# Finding the share of Li replaced by Na that gives Li3BrCl2 (Immm) the wanted lattice parameter c

Using PBEsol in VASP, we look for the share of Li replaced by Na at which Li3BrCl2 (Immm) reaches a lattice parameter c of 11.9902 Å, allowing 0.0600 Å either way. Runs can only be done at the following settings: 0, 16.7, 50, 83.3 and 100 %.

The first result, at 100 %, is 12.1265 Å. The first run already used the setting at one end of the range, and the result came out too high. That leaves only the settings on one side, so the next run uses 50 %, which gives 11.6709 Å. A straight line through the last two runs reaches the target at about 85 %. The nearest available setting is 83.3 %, which gives 11.9557 Å. With that, the result is inside the tolerance and no further runs are needed.